### Finding the biaxial strain in the (0001) plane that gives HgGeO3 (R32) a target mean nearest-neighbour distance

The question here is at which biaxial strain in the (0001) plane the mean nearest-neighbour distance of HgGeO3 (R32) reaches 1.9782 Å, within 0.0010 Å, and we answer it with PBEsol calculations in GPAW. The calculations can only be carried out at -3, -2, -1 and 0 %, so the answer has to come from among these settings.

The first run, at −3 %, gives 1.9720 Å.

Our current value is too low. Physics points the way here: stretching a crystal usually moves its atoms apart. Following that, we moved to −2 % and obtained 1.9782 Å.

The result is within the tolerance, which completes the search after two runs.